The question here is which pressure gives BaSnO3 (cubic perovskite) a band gap of 2.0 eV, within 0.1 eV, and we settled it with PBE calculations in the unnamed plane-wave code. Calculations are available only at -2, -1, 0, 0.9, 2.1, 4.5, 9, 15, 22.5 and 30 GPa, so the answer is limited to these settings.

A first calculation at 0 GPa yields 0.5 eV. The value is below the target, but a single run gives no direction, so we tried 4.5 GPa next and obtained 0.9 eV. By a linear estimate from the last two results the target lies near 16.88 GPa, so the next run was at 15 GPa, the closest available, giving 1.6 eV. A linear estimate from the last two runs points to about 21.00 GPa. We used 22.5 GPa, as near to this as possible, and found 2.1 eV. This is within the tolerance, which ends the search after four runs.